### Locating the share of Te replaced by Se at which NaSc2AgTe4 (P4/mmm) reaches the wanted density

Task for NaSc2AgTe4 (P4/mmm): tune the share of Te replaced by Se until the density hits 6.0 g/cm³, within 0.1 g/cm³. All runs use PBEsol in GPAW. We can run the calculations only at 0, 25, 50, 75 and 100 %.

First run at 50 %: 5.7 g/cm³. That is too low, and one run does not show which way to go. A second run at 75 % gives 5.5 g/cm³. Wrong direction. The next run at 25 %, on the opposite side, gives 5.8 g/cm³. Right direction, too short a step. The next run at 0 % gives 6.0 g/cm³. This meets the target of 6.0 g/cm³, so no further runs are needed.